**Tuning the minimum direct gap of MoTe2 (P6_3/mmc) by number of layers**

For MoTe2 (P6_3/mmc), the question is which number of layers gives a minimum direct gap of 1.130 eV within 0.004 eV. Each run is an LDA (VWN) calculation in FLEUR MaX-R8.1. The crystal structures were relaxed beforehand with rev-vdW-DF2. The entries for this crystal cover 1, 2, 3 and 4 layers and no other settings.

The first run, at 2 layers, gives 1.080 eV.

Since the result falls short of the target and a single run cannot show the direction, 1 layer is tried next. The result is 1.129 eV. With this run the target of 1.130 eV is reached within the tolerance, after two runs in all.